## In search of the right biaxial strain in the (001) plane: the strain normal to the plane of CdZnS2 (P-4m2)

Calculations with PBEsol, performed in ABINIT 10.8.3, are used to locate the biaxial strain in the (001) plane at which CdZnS2 (P-4m2) has a strain normal to the plane of 3.3 %, within 0.3 %. Within this study, a crystal can be computed at -2.4, -1.2, +1.2 and +2.4 % only.

The search begins at +1.2 %, where the result is -1.6 %. It is well established that a crystal that is stretched in a plane usually gets thinner across it. As the current result was too low, the setting -2.4 % was the sensible next choice, and it returned 3.1 %. This meets the target within the tolerance, and two runs were needed in all.